Among 13 crystals that contain boron, the search is for a crystal with a minimum direct gap of 1.58 eV, within 0.09 eV, and the candidates are taken one by one and calculated with vdW-DF-cx using SIESTA 5.4.2. The geometries were not relaxed anew here, but taken from an earlier relaxation with PBE+D3(BJ).

Already known for each candidate is the mean atomic mass, which the following table lists.

```
candidate	structure	mean atomic mass (u)
BSbN2	R3	40
AlB3PN3	Pmm2	17
Al3B5N8	Pm	15
AlB3N4	Pmm2	14
Al3B3As2N4	Amm2	27
InB3PN3	Pmm2	28
AlB3As4	Imm2	45
AlB7N8	P-6m2	13
ScB7P8	P-6m2	23
GaB3PN3	Pmm2	22
Al3B3P2N4	Amm2	19
AlGa3B2N6	P-6m2	28
AlBN2	R3	16
```

The choice of candidates is guided by earlier results for crystals that contain boron, in which the minimum direct gap is mostly smaller where the mean atomic mass is higher.

Starting with Al3B3As2N4, the calculation gives a minimum direct gap of 1.08 eV. Since this is too low, a crystal with a lower mean atomic mass is taken next: GaB3PN3, with a mean atomic mass of 22 u, which gives 1.60 eV. This crystal is therefore the one that was sought, and the search ends here.